The search covers 12 crystals of space group Cm. The goal is a band gap of 1.33 eV within 0.10 eV, calculated for each candidate in turn with WC in GPAW. All calculations use geometries relaxed beforehand with PBE. The table gives the mean atomic mass, already known, for every candidate.

| candidate | mean atomic mass (u) |
|---|---|
| AlGaIn2O6 | 42.23 |
| CaZrO3 | 35.86 |
| MgZn3O4 | 35.56 |
| TaNbAl2O8 | 37.98 |
| VMn2BiO7 | 43.80 |
| Ga3InP4 | 55.99 |
| HfMo2N3 | 68.74 |
| NiPd2RuSi8 | 49.77 |
| Al4SbAs2P | 51.31 |
| W2MoSi5Ge | 75.19 |
| MgZn5O6 | 37.27 |
| Ge2Bi2Te4S | 122.85 |

Among crystals of space group Cm, those with a higher mean atomic mass mostly have a smaller band gap in earlier results, and this guides our choice. W2MoSi5Ge comes first, with a band gap of 0.00 eV. The result lies below the target. You move to a lower mean atomic mass and pick AlGaIn2O6 (42.23 u), which yields 1.37 eV. The value is close enough to 1.33 eV, so this crystal is the answer.